Which of 12 crystals that contain lithium comes to a density of 5.51 g/cm³, within 0.10 g/cm³, is found by calculating the candidates one after another with PBE+D3(BJ) in CP2K 2026.2. The following table shows the mean atomic mass of each candidate, a property available before the search begins.

| candidate | structure | mean atomic mass (u) |
|---|---|---|
| LiGa | Fd-3m | 38 |
| LiBS2 | P3m1 | 20 |
| LiAgS | half-Heusler | 49 |
| NaLi7O4 | P-43m | 11 |
| LiInO2 | R-3m | 38 |
| Li2MgGeO4 | C2/m | 22 |
| LiCd2 | P6/mmm | 77 |
| LiBSe2 | P3m1 | 44 |
| LiAgSe | half-Heusler | 65 |
| LiBiI4 | C2/m | 121 |
| Li2Al3Ga | Pmmm | 27 |
| LiCl | wurtzite | 21 |

Among crystals that contain lithium, a higher mean atomic mass has mostly gone together with a higher density in earlier results, and the search makes use of this.

Starting with Li2MgGeO4, we find a density of 4.05 g/cm³. To bring the value up toward the target, we take LiBSe2, with a higher mean atomic mass of 44 u. Its result is 4.14 g/cm³. This is too low, so the next candidate should have a higher mean atomic mass: LiCd2, with 77 u. It gives 6.40 g/cm³. Following a straight line through the latest pair of results gives a mean atomic mass of about 64 u. At 65 u, LiAgSe is the closest candidate left, and it gives 5.56 g/cm³. The value now falls within the accepted range around the target, so this is the crystal the search was after.